Target: density of 5.371 g/cm³, tolerance 0.100 g/cm³. Candidates: 11 crystals that contain fluorine. Method: WC. Program: SIESTA. Calculations are made one candidate at a time. Known values of mean atomic mass for all candidates:

| candidate | mean atomic mass (u) |
|---|---|
| SrCdPF (P4/nmm) | 62.5 |
| LiIn4F5 (R-3m) | 56.1 |
| VTlF8 (Amm2) | 40.7 |
| InCuNF (P3m1) | 52.8 |
| KZnF3 (cubic perovskite) | 32.3 |
| InF3 (Fm-3m) | 43.0 |
| ZrNF (half-Heusler) | 41.4 |
| Mg2ScSe3F (P-6m2) | 49.9 |
| LuSF (R-3m) | 75.3 |
| SrCaF4 (P4/mmm) | 33.9 |
| BaCa3Cl4F4 (I4mm) | 39.6 |

Earlier results for crystals that contain fluorine show that those with a higher mean atomic mass mostly have a higher density. This guides the choice of candidates.

The first candidate is KZnF3. Its density is 4.000 g/cm³.

Below target. Selecting a higher mean atomic mass: Mg2ScSe3F, mean atomic mass 49.9 u, result 4.517 g/cm³.

To raise the result, SrCdPF is chosen, whose mean atomic mass is higher (62.5 u). Its value is 5.331 g/cm³.

With 5.331 g/cm³, SrCdPF fulfils the condition, and the search ends after three runs.